The volume per atom of Ga4PN3 (P3m1) depends on the biaxial strain in the (10-10) plane. We seek the setting that gives 12.926 Å³, within 0.040 Å³, using calculations with PET-OMat-S in UPET 0.3.1. Only the settings -4.5, -3, -1.5 and 0 % may be used for runs. Intermediate values are not accessible.

The calculation at 0 %, our starting point, gives 13.719 Å³. Because stretching a crystal usually gives it more volume, a result that is too high tells us on which side of the current setting to look. The next run uses −1.5 % and yields 13.457 Å³. From a linear estimate based on the last two runs, the target should be reached at about −4.5 %. The run at −4.5 %, the nearest possible setting, gives 12.944 Å³. The result therefore meets the target within the tolerance. In total, three runs were needed.